**The biaxial strain in the (0001) plane at which NbN (WC type) attains a specified minimum optical phonon frequency**

At which biaxial strain in the (0001) plane does the minimum optical phonon frequency of NbN (WC type) reach 532.6 cm⁻¹, within 1.0 cm⁻¹? This is determined here through PBE calculations in VASP. The runs were restricted to -2.4, -1.6, -0.8 and 0 %, and no other settings can be evaluated.

The first run, at 0 %, gives 505.1 cm⁻¹. An extreme setting was used for the first run, and the resulting value fell short of the target. The remaining settings all lie on one side of it. Of these, −0.8 % came next and gave 515.1 cm⁻¹. A straight line through the last two runs reaches the target at about −2.20 %. The nearest available setting, −2.4 %, gives 533.0 cm⁻¹. With this result inside the tolerance, the search stops.